Calculations with PBEsol in SIESTA 5.4.2 search 10 crystals that contain nitrogen for a Fermi velocity of 5.1 ×10⁵ m/s, within 0.1 ×10⁵ m/s. One candidate is calculated at a time. The crystal structures had been relaxed with LDA before these calculations. The mean atomic mass is already available for each candidate. It is shown in the table.

```
candidate        mean atomic mass (u)
HfTiN2 (P4/mmm)                  63.6
TaMoN2 (P-6m2)                   76.2
ZrTaN2 (P-6m2)                   75.0
HfMoN2 (P-3m1)                   75.6
HfMoN2 (P-6m2)                   75.6
HfTaN2 (P-6m2)                   96.9
TaNbN2 (P-6m2)                   75.5
TiTaCN (R3m)                     63.7
TiTaN2 (P-6m2)                   64.2
Ti2CN (R-3m)                     30.4
```

Earlier results for crystals that contain nitrogen suggest a rule. A higher mean atomic mass mostly comes with a lower Fermi velocity. Candidates were chosen with this in mind.

The first candidate is HfTiN2. Its Fermi velocity is 8.0 ×10⁵ m/s.

The value is too high. The search moves to a higher mean atomic mass. HfTaN2, with 96.9 u, gives 5.1 ×10⁵ m/s.

This crystal is therefore the one sought.